### Finding the share of Mg replaced by Ni that gives MgTe (NiAs type) a chosen density

For MgTe (NiAs type), the question is which share of Mg replaced by Ni gives a density of 6.9 g/cm³ within 0.2 g/cm³. It is answered with r2SCAN calculations, run in the unnamed plane-wave code. Only the settings 0, 66.7, 83.3 and 100 % are available for runs.

At 0 %, the first run yields 4.8 g/cm³. A result below the target from the first run, made at an extreme setting, leaves only one side of the range to explore. The search therefore moves to 66.7 %, where the value is 6.9 g/cm³. This is within the tolerance of the target, so the search ends after two runs.